The aim was to find the strain along [0001] under uniaxial stress at which the volume per atom of Mg4MnO5 (R-3m) reached 10.220 Å³, within 0.010 Å³. Calculations with MACE-MPA-0 in MACE were used. Runs were possible only at -1.6, -0.8, 0, +0.8 and +1.6 %.

The search started at 0 %, which gave 10.109 Å³. It is known that stretching a crystal usually gives it more volume. Because the current value was too low, +1.6 % was chosen next. It gave 10.217 Å³. That met the target of 10.220 Å³ within the tolerance, which closed the search.